# Finding the biaxial strain in the (0001) plane that gives GaBPN (P-6m2) the wanted mean nearest-neighbour distance

The goal is a mean nearest-neighbour distance of 1.881 Å, within 0.005 Å, for GaBPN (P-6m2). The setting to adjust is the biaxial strain in the (0001) plane, and each run uses CHGNet 0.3.0+D3(BJ) in the chgnet package. The settings that can be run are -2.4, -1.2, 0, +1.2 and +2.4 %, and nothing in between.

We start at -2.4 % and obtain 1.815 Å. So far the result is too low, and it is known that stretching a crystal usually moves its atoms apart. The search therefore continues with 0 % and obtains 1.860 Å. The last two runs, joined by a straight line, point to about +1.1 %. At +1.2 %, the nearest setting available, the result is 1.882 Å. This meets the target: at +1.2 % the value is 1.882 Å, close enough to 1.881 Å, after three runs in total.